At which thickness of a film with (11-20) faces does the net spin moment per atom of FeCo5 (P-6m2) come to 1.893 μB, to within 0.007 μB? Calculations with PBEsol in the unnamed code are used to find out. Settings other than 3.7, 4.9, 6.1 and 7.4 Å cannot be run.

The first run, at 7.4 Å, gives 1.852 μB. The first run used a setting at one end of the range, and its result was too low. Only settings on one side of it remain, so 6.1 Å is run next. It gives 1.891 μB. The result is within the tolerance, so no further runs are needed. Total: two runs.